Finding a target formation energy among crystals that contain zirconium

Using PBE in CP2K 2026.2, we calculate the formation energy of 13 crystals that contain zirconium one by one until one reaches −0.57 eV/atom, within 0.10 eV/atom. Each candidate's mean atomic mass is known from the start and appears in the following table.

\begin{tabular}{lrr}
\hline
candidate & structure & mean atomic mass (u) \\
\hline
ZrNbPb2O6 & Pmm2 & 69.45 \\
ZrPtGe2 & Pmn2\_1 & 107.89 \\
Zr4Mo2BN & P-3m1 & 72.70 \\
ZrCu6W & Pmm2 & 82.04 \\
ZrTi2WO8 & Pmmm & 41.57 \\
Zr2TiSiO8 & Cmm2 & 32.20 \\
ZrSi2GeO8 & P2/m & 29.00 \\
SrZrO3 & R3m & 45.37 \\
ZrHfCu2 & Pmma & 99.20 \\
Zr2HfTiSe8 & I-42m & 86.71 \\
Zr2HfCN2 & P-3m1 & 66.83 \\
ZrTi2MoSi4 & Pmm2 & 49.41 \\
Zr4PtSi3 & Pm & 80.53 \\
\hline
\end{tabular}

For crystals that contain zirconium, previous results suggest a simple guide: where the mean atomic mass is higher, the formation energy is mostly higher as well. The candidates are picked with this in mind.

We begin with ZrNbPb2O6. Its formation energy comes out as −2.20 eV/atom.

That is too low, so the next candidate has a higher mean atomic mass: ZrPtGe2, with 107.89 u. It gives −0.56 eV/atom.

With this result the search is complete, and this is the crystal that was looked for.